Target: a formation energy of -0.492 eV/atom ± 0.060 eV/atom, among 10 crystals that contain bismuth. Each formation energy is calculated individually with r2SCAN+D3(BJ) in the unnamed code. For each candidate, the volume per atom is already known from previous calculations:

```
candidate,volume per atom (Å³)
Y2Bi2PCl (P3m1),28.9
CaBiAsO6 (P312),12.9
Bi4Te2Se3S (Pm),30.4
BiI (C2/m),40.9
AlBiO3 (R3c),11.0
BiSbSe3 (C2/m),28.5
BiSbTe3 (C2/m),33.9
BiTeBr (P6_3mc),35.3
BiBrO (P4/nmm),21.0
Y2Bi2Te3S3 (Pm),30.1
```

In earlier results for crystals that contain bismuth, the formation energy is mostly higher where the volume per atom is larger. The search relies on this within these crystals. First, BiTeBr is calculated, giving a formation energy of -0.644 eV/atom. Below the target, so the search turns to a larger volume per atom. BiI, at 40.9 Å³, yields -0.517 eV/atom. It is the crystal that was looked for, found after two runs.